Searching among crystals of space group P6_3mc for a given maximum zone-centre phonon frequency without LO shift

Which of 14 crystals of space group P6_3mc has a maximum zone-centre phonon frequency without LO shift of 933 cm⁻¹, within 30 cm⁻¹? To find out, the maximum zone-centre phonon frequency without LO shift is calculated with MACE-MPA-0 in MACE for one candidate at a time.

As a starting point, the mean nearest-neighbour distance of each candidate is taken from earlier calculations and shown in the table.

| candidate | mean nearest-neighbour distance (Å) |
|---|---|
| LaAuPb | 3.010 |
| CrAlWC | 2.182 |
| HgZnTe2 | 2.738 |
| MnPbS3 | 2.473 |
| MgS | 2.469 |
| SiSn | 2.606 |
| SnC | 2.187 |
| ZrSiO4 | 1.693 |
| SiGe6O8 | 1.837 |
| SnSiO4 | 1.670 |
| MgZn4O5 | 1.999 |
| SrSnS3 | 2.662 |
| SrMnS3 | 2.530 |
| CaMnS3 | 2.438 |

In the search that follows, one guide is the trend seen earlier for crystals of space group P6_3mc: where the mean nearest-neighbour distance is larger, the maximum zone-centre phonon frequency without LO shift is mostly lower.

We begin with SiGe6O8, which gives 816 cm⁻¹. The result lies below the target. The next candidate therefore has a smaller mean nearest-neighbour distance, namely SnSiO4 at 1.670 Å, and gives 1084 cm⁻¹. A straight line through the last two results puts the target at a mean nearest-neighbour distance of about 1.764 Å. Of the crystals left, ZrSiO4 comes nearest, at 1.693 Å, and gives 980 cm⁻¹. No further candidate remains whose mean nearest-neighbour distance lies between 1.693 Å and 1.837 Å, the range in which the results so far and the rule of the search locate a crystal with 933 cm⁻¹. The best approach to it was made by ZrSiO4, at 980 cm⁻¹, and the search is concluded.